**Search over share of Si replaced by Ge for the density of PtSi (Pnma)**

PtSi (Pnma): the share of Si replaced by Ge that gives a density of 12.7 g/cm³ within 0.1 g/cm³ is sought. Each run uses PET-OMat-S in UPET. Runs are possible only at 0, 25, 50, 75 and 100 %.

Run 1: 100 %, result 13.2 g/cm³. Run one sat at the edge of the available settings and came out too high. With one side left to search, 75 % is next. Result: 12.9 g/cm³.

Drawing a line through the last two results gives about 58 %. At 50 % the result is 12.7 g/cm³. This is within tolerance of the target, so the search ends.